**Finding the biaxial strain in the (001) plane at which W3MoO12 (P4mm) reaches a target in-plane stress**

Target: an in-plane stress of −9.4 GPa for W3MoO12 (P4mm), within 0.9 GPa. Setting to vary: biaxial strain in the (001) plane. Each value is calculated with PET-OMat-S in UPET. The available settings are -2, -1, +1 and +2 %. No other values can be run.

We start at −1 %. The result is −4.5 GPa. The value so far is too high. Since more stretching needs more tensile stress, the next setting is −2 %. It gives −8.9 GPa. The tolerance is met, and no further run is needed.